At which pressure does Na2La2SbCl5 (I4/mmm) attain a mean nearest-neighbour distance of 2.768 Å, within a tolerance of 0.006 Å? Calculations with SevenNet-l3i5+D3(BJ) in SevenNet 0.13.0 are used to answer this. Runs can be carried out at 0, 2, 4, 6 and 8 GPa only.

At 0 GPa, the starting point, the calculation returns 2.883 Å. The present value is too high. As pressure usually brings the atoms closer together, the appropriate next setting is 2 GPa. The calculation at this setting gives 2.852 Å. On a linear estimate from the last two runs, the target lies near 7.4 GPa. The closest setting available is 8 GPa, and the result there is 2.767 Å. This value agrees with the target of 2.768 Å within the tolerance, so no further run is required.